Calculations with LDA in CP2K are used to establish the share of Se replaced by S that gives BiSb3Te3Se3 (Cm) a density of 6.48 g/cm³, to within 0.02 g/cm³. Only the settings 0, 16.7, 66.7, 83.3 and 100 % can be used for runs.

At 66.7 %, a value of 6.56 g/cm³ is obtained. The value is above the target, and the direction of change is not yet known, so 83.3 % is tried next. It gives 6.48 g/cm³. The target of 6.48 g/cm³ is thus reached within the tolerance, and the search ends here.